# Finding a crystal with the wanted Young's modulus among crystals of space group Cm that contain sulfur

This page records a search among 8 crystals of space group Cm that contain sulfur for a Young's modulus of 47.71 GPa (tolerance 3.00 GPa). Calculations were done one by one with MACE-MPA-0+D3(BJ) in MACE.

From earlier calculations I have the formation energy for every candidate:

```
candidate	formation energy (eV/atom)
NbReWS6	-0.8985
Mo3Te2S4	-0.7119
Zr3Hf3SN6O2	-2.0720
Hf2Sn2Se7S	-0.9197
Ga2In2Te2SeS	-0.4256
Mo3SeS5	-0.9451
Ga6Se5S	-0.6231
La4C4S3O	-1.3326
```

In earlier results for crystals of space group Cm that contain sulfur, the Young's modulus is mostly lower when the formation energy is higher. This trend guides the choice.

1. I began with Mo3SeS5 and got 114.76 GPa.
2. Too high. I moved to Ga2In2Te2SeS, whose formation energy is higher at −0.4256 eV/atom, and got 36.54 GPa.
3. Linear estimate: formation energy of about −0.4998 eV/atom. Nearest candidate left: Ga6Se5S (−0.6231 eV/atom), result 54.73 GPa.

After three runs, the search ends without a match. Going by the results so far and the rule I used to pick candidates, the crystal I am after should have a formation energy between −0.6231 eV/atom and −0.4256 eV/atom, but none of the untried candidates falls in that range. The closest I got was Ga6Se5S, at 54.73 GPa.